## Biaxial strain in the (001) plane needed for a chosen density in KLaRuO4 (I4mm)

At what biaxial strain in the (001) plane does the density of KLaRuO4 (I4mm) reach 6.01 g/cm³, within 0.02 g/cm³? Calculations with PBEsol in Quantum ESPRESSO 7.5 were used to find out. Calculations are available only at the following settings: 0, +1.5, +3 and +4.5 %.

Starting from 0 %, the first result is 6.14 g/cm³. The value so far is too high. Since stretching a crystal usually lowers its density, the next setting to try is +3 %, which gives 5.89 g/cm³.

A straight line through the last two runs reaches the target at about +1.6 %. The nearest available setting is +1.5 %, which gives 6.01 g/cm³. This is within the tolerance of the target, so the search stops here after three runs.